ZnGeO3 (R-3): reaching a target minimum direct gap by varying the thickness of a film with (10-11) faces

Using the unnamed code with PBEsol, we search for the thickness of a film with (10-11) faces at which the minimum direct gap of ZnGeO3 (R-3) equals 1.708 eV to within 0.006 eV. The settings open to us are limited to 4.1, 8.2, 12.4 and 16.5 Å, so only these can be considered.

The first run, at 4.1 Å, gives 2.364 eV. Too high at the first, end-of-range setting. That leaves settings on one side only. The next, 8.2 Å, gives 1.751 eV. We moved in the right direction but did not go far enough. The next run is at 16.5 Å, further on, and gives 1.711 eV. This is within the tolerance, so the search ends here.